### BeTe (zinc blende): adjusting biaxial strain in the plane normal to [111] to obtain a required pressure

This brief records a search for the biaxial strain in the plane normal to [111] that brings the pressure of BeTe (zinc blende) to 0.60 GPa, to within 0.08 GPa, using r2SCAN as implemented in the unnamed code. The admissible settings are limited to -2.5, -2.08, -1.67, -1.25, -0.83 and −0.42 %.

Starting at −1.25 %, the value obtained is 1.27 GPa. At this stage the result is too high. It is known that stretching a crystal lowers the pressure in it. The search therefore moves to −0.83 %, where the value is 0.83 GPa. On a linear estimate from the last two runs, about −0.61 % is required. The run at −0.42 %, closest to this, gives 0.42 GPa. Although the target of 0.60 GPa lies between the results for the neighbouring settings −0.83 % and −0.42 %, neither is within the tolerance. The closest result belongs to −0.42 %, namely 0.42 GPa. By linear interpolation, the target would be reached at approximately −0.60 %.